The question here is at which strain along [010] under uniaxial stress the band gap of InPO4 (Pnma) reaches 2.898 eV, within 0.010 eV. Calculations with LDA in CP2K 2026.2 answer it. Keep in mind that we can only run the calculations at -2.4, -1.2, 0, +1.2 and +2.4 %, so the answer has to be one of those settings.

Starting at -2.4 %, the value is 3.032 eV. Starting at an extreme setting has a useful consequence here: the value was too high, so every remaining candidate lies on the same side. The next run used 0 % and returned 2.952 eV. A straight line through the last two runs reaches the target at about +1.6 %. The nearest setting available is +1.2 %, which gives 2.894 eV. That is close enough to 2.898 eV, so no further runs were needed.